Finding a wanted transverse speed of sound among crystals of space group I4/m

Aim: among 12 crystals of space group I4/m, find one with a transverse speed of sound of 2.03 km/s, within 0.10 km/s. Candidates are calculated one by one with SevenNet-l3i5 in SevenNet. Earlier calculations already provide the mean nearest-neighbour distances of the candidates, shown here:

```
candidate  mean nearest-neighbour distance (Å)
Sr4CaO5                                 2.5184
Mg4VO5                                  2.1168
Ba4CaO5                                 2.6010
Ba2HfPbO6                               2.2532
CrNi4                                   2.4736
Mg5TeS4                                 2.5416
Co2NiPt12                               2.7210
Pd4W                                    2.7180
Hf5Se4                                  2.7589
Ti5Se4                                  2.5827
Ti4CrN5                                 2.0945
Ta4VN5                                  2.1239
```

The choice is guided by earlier results for crystals of space group I4/m: a larger mean nearest-neighbour distance has mostly come with a lower transverse speed of sound.

The first candidate, Sr4CaO5, gives 3.50 km/s. This is too high. The next candidate should have a larger mean nearest-neighbour distance. Co2NiPt12, at 2.7210 Å, gives 2.01 km/s. The result meets the target of 2.03 km/s, which ends the search with this crystal.